The aim was to find the strain along [001] under uniaxial stress at which the uniaxial stress of ZnSn3O4 (I4mm) came to 0.611 GPa, within 0.070 GPa. The runs used r2SCAN+D3(BJ) in the unnamed plane-wave code. Only a fixed set of settings was available for the simulations: -2, -1, +1 and +2 %.

The first run, at -2 %, gave -0.822 GPa.

With the current value too low, the search drew on a basic fact: more stretching needs more tensile stress. Following it, the next run was made at +1 % and gave 0.347 GPa.

The last two runs, joined by a straight line, pointed to roughly +1.7 %. At +2 %, the closest setting on offer, the result was 0.651 GPa.

With that, the target of 0.611 GPa was met, and the search stopped.